The question here is which pressure brings the mean nearest-neighbour distance of ZrTi2VSi4 (Pmmm) to 2.540 Å, within 0.003 Å. We answer it with PBEsol calculations in GPAW. Runs are possible at 0, 5, 10 and 20 GPa, and at no other settings.

The search opens at 0 GPa, with a result of 2.574 Å.

The value so far is too high. Since pressure usually brings the atoms closer together, the next setting to try is 10 GPa, which gives 2.538 Å. This is close enough to the target of 2.540 Å, and the search stops.